At what strain along the line at right angles to a shortest lattice vector under uniaxial stress does Mo2Se3S (single layer) have a minimum direct gap of 1.50 eV, within 0.01 eV? This is determined by calculation, using PBE+rVV10L in VASP. Runs are limited to -1, 0, +1 and +2 %, and no intermediate settings are available.

We began at 0 %, which gives 1.53 eV. Too high, and the direction is not yet known, so a second point was taken at +2 %, giving 1.46 eV. A straight line through the last two runs suggests +0.9 %. The nearest setting that can be used is +1 %, giving 1.50 eV. The search is complete after three runs: +1 %, with a value of 1.50 eV.